This section seeks the pressure for which GeC (wurtzite) attains a minimum direct gap of 2.98 eV, allowing a deviation of 0.01 eV. The minimum direct gap is calculated with WC using SIESTA. Runs were possible at 0, 1.5, 3 and 4.5 GPa only, and the discussion below is confined to these settings.

At 3 GPa, the initial calculation yields a value of 2.92 eV. The value lies below the target. To establish the direction of the dependence, the calculation is repeated at 4.5 GPa, where the result is 2.98 eV. This is sufficiently close to the target value of 2.98 eV, and the search ends here.